Finding a crystal with a chosen minimum direct gap among crystals that contain gallium

Which of 12 crystals that contain gallium has a minimum direct gap of 3.69 eV, within 0.08 eV? We calculate the minimum direct gap one candidate at a time with PBE in VASP 6.6.1. The table below gives the formation energy of each candidate, taken from earlier calculations.

| candidate | formation energy (eV/atom) |
|---|---|
| ScGa2BP4 (Pm) | -0.298 |
| YAlGa2N4 (I-4m2) | -0.548 |
| Ga2In2SiO8 (C2/m) | -1.863 |
| Sc8AlGaN10 (R-3m) | -1.609 |
| Zn3AlGaO6 (R3m) | -1.856 |
| Ga8AsP7 (Cm) | -0.410 |
| AlGaO3 (Pnma) | -2.239 |
| GaN (rock salt) | 0.012 |
| GaSbAsP (R3m) | -0.014 |
| CaLaGaO4 (I4mm) | -2.725 |
| AlGa4N5 (Cm) | -0.646 |
| GaAlAs2 (C222) | -0.415 |

The choice of candidates was guided by earlier results for crystals that contain gallium, in which a higher formation energy mostly came with a smaller minimum direct gap.

1. For the first candidate, Zn3AlGaO6, the calculation gives 1.20 eV.
2. To raise the result, we choose a crystal with a lower formation energy, CaLaGaO4 at -2.725 eV/atom, which gives 3.66 eV.

That places it within the tolerance, and the search concludes after two runs.